We want to find the biaxial strain in the (0001) plane at which the volume per atom of Zr3CN (R-3) comes to 14.029 Å³, to within 0.030 Å³, and use PBEsol calculations in VASP for this purpose. Runs exist for -3, -2, -1 and 0 % and for no other settings, so the question has to be answered on this grid.

The search begins at 0 %, where the value is 14.595 Å³.

Our current result is too high. We know from physics that stretching a crystal usually gives it more volume. This points to -2 % as the next setting, and the calculation gives 14.219 Å³.

From a straight line through the two latest points, the target should lie near -3.0 %. The closest setting available, -3 %, yields 14.036 Å³.

This result is close enough to the target of 14.029 Å³, and the search stops after three runs.